Runs with PBEsol in the unnamed code were used to locate the biaxial strain in the (010) plane at which the minimum direct gap of In2SiGeO7 (Cm) equals 2.41 eV to within 0.02 eV. Runs are restricted to the following settings: -2, -1, 0, +1 and +2 %.

The first run is at 0 % and gives 2.50 eV.

The result lies above the target, so a second point is needed to find the direction. At +1 % the value is 2.42 eV.

At +1 % the result is 2.42 eV, so the target is met after two runs.